Calculations with PBE in GPAW are used to find out which biaxial strain in the (100) plane brings the in-plane stress of CaMgF4 (P4/mmm) to 1.5 GPa, to within 0.3 GPa. Calculations can only be carried out at the following settings: -2, -1, +1 and +2 %.

The value at -2 %, the first setting tried, is -3.2 GPa. Because more stretching needs more tensile stress, and the value at this point is too low, it makes sense to move to -1 %. This run gave -1.5 GPa. Following a straight line through the last two points, the target should be reached at about +0.8 %. At +1 %, the closest setting available, the result is 1.4 GPa. Since this lies within the tolerance, no further runs are needed.

For reference, the runs described so far are summarised below in the order in which they were done.

```
strain (%)  in-plane stress (GPa)
-2                           -3.2
-1                           -1.5
1                             1.4
```